Searching crystals of space group R3m for a given volume per atom

Which of 11 crystals of space group R3m has a volume per atom of 27.98 Å³, to within 0.70 Å³? The volume per atom is calculated with PW91 in SIESTA 5.4.2, one candidate at a time.

Each candidate's mean atomic mass is known beforehand. The values are as follows.

```
candidate   mean atomic mass (u)
Mg2Zn2CdO5                  37.2
InBSb2                      92.3
Ga3In2N5                    50.9
Hf2TaNbV8                   86.5
GaInSbAs                    95.3
Ni3PtPb4                   150.0
Si2GeSn2                    73.2
TiWCN                       64.4
AlAgPt3O8                   65.2
Ga3In2Sb4P                  95.7
CrTlS2                      80.1
```

For crystals of space group R3m, earlier results link a higher mean atomic mass with a larger volume per atom in most cases. That trend steers the choice of candidate.

The first candidate is Mg2Zn2CdO5, with a volume per atom of 13.23 Å³. That is too low, so next comes a crystal with a higher mean atomic mass: InBSb2, at 92.3 u. It gives 27.35 Å³. The crystal matches the target of 27.98 Å³, so no further crystals need checking.